Finding the pressure that gives NiPtSiGe (Pm) a set lattice parameter c

The task: find the pressure that gives NiPtSiGe (Pm) a lattice parameter c of 5.866 Å, within 0.004 Å. We calculate with PBEsol in Quantum ESPRESSO. Only a fixed set of settings is available: 0, 2.5, 5 and 7.5 GPa.

Run one uses 7.5 GPa and yields 5.783 Å. Our current result is too low. Because pressure usually shortens the lattice parameters, we choose 5 GPa next. That run gives 5.808 Å.

Fit a straight line to the last two points. It predicts the target at about −0.8 GPa. At 0 GPa, the nearest setting, we obtain 5.867 Å. The result is within the tolerance, so no further run is needed.